The question addressed here is at which strain along [1-100] under uniaxial stress the volume per atom of ScMn6Ge6 (P6/mmm) comes to 14.260 Å³ within 0.010 Å³. Calculations with PET-OMat-S in UPET provide the answer. Calculations are available only at the settings 0, +1, +2 and +3 %.

A first calculation at +2 % yields 14.356 Å³. The value obtained so far is too high. Since stretching a crystal usually gives it more volume, the next run uses +1 %, which gives 14.262 Å³. This is within the tolerance, and the search ends after two runs.